At which strain along [1-100] under uniaxial stress does BaTiO3 (R3m) have a mean nearest-neighbour distance of 2.057 Å, within 0.001 Å? To find out, we run SevenNet-l3i5 calculations in SevenNet at several settings. Calculations are available only at -3.6, -2.4, -1.2 and 0 %, so the answer has to be chosen from among these settings.

Starting at 0 %, the result is 2.061 Å.

We know that stretching a crystal usually moves its atoms apart. With the value so far too high, this tells us to continue with -1.2 %, and that run yields 2.060 Å.

This moved towards the target but fell short, so we go further, to -3.6 %, and obtain 2.051 Å.

A straight line through the last two runs reaches the target at about -2.0 %. The nearest available setting is -2.4 %, which gives 2.057 Å.

The result agrees with 2.057 Å to within the tolerance, and no further runs are needed.